# Effect of biaxial strain in the (001) plane on the mean nearest-neighbour distance of GaAs (zinc blende), with a target value in view

Question: what biaxial strain in the (001) plane gives GaAs (zinc blende) a mean nearest-neighbour distance of 2.4850 Å, within 0.0010 Å? The runs below use PET-OMat-S as implemented in UPET. The settings I can compute are limited to -1.5, -0.75, 0, +0.75 and +1.5 %.

My first run is at +1.5 %. It gives 2.5059 Å. Result so far: too high. It is known that stretching a crystal usually moves its atoms apart, which points to 0 %. That run gives 2.4920 Å.

Fitting a straight line to the last two runs, I expect the target near -0.76 %. The run at -0.75 %, the nearest option, gives 2.4846 Å. That is within the tolerance, so the search ends here.